Goal: find the biaxial strain in the (11-20) plane at which the density of Os4Si3Ge (R3) reaches 13.9 g/cm³, within 0.1 g/cm³. Calculated with PBEsol in VASP 6.6.1. Settings are limited to -3, -1.5, 0, +1.5 and +3 %. Other values cannot be run.

Initial setting -1.5 %. Got 14.2 g/cm³. Value too high at this point. Stretching a crystal usually lowers its density, so we try +1.5 % next. The run gives 13.6 g/cm³.

By a straight line through the last two points, the target lies at about 0.0 %. The run at 0 %, the closest setting available, gives 13.9 g/cm³. This is within the tolerance of the target. The search ends.